**Finding the biaxial strain in the (0001) plane that gives SnSe2 (CdI2 type) the wanted mean nearest-neighbour distance**

Which biaxial strain in the (0001) plane gives SnSe2 (CdI2 type) a mean nearest-neighbour distance of 2.759 Å, within 0.003 Å? Calculations with PBE+D3(BJ) in GPAW 26.7.0 settle this. We can run the calculations only at -3, -1.5, 0, +1.5 and +3 %.

We begin with +1.5 %, which gives 2.743 Å.
With the value too low, we turn to +3 %, because stretching a crystal usually moves its atoms apart. This run gives 2.759 Å.
This meets the target of 2.759 Å within the tolerance, which ends the search after two runs.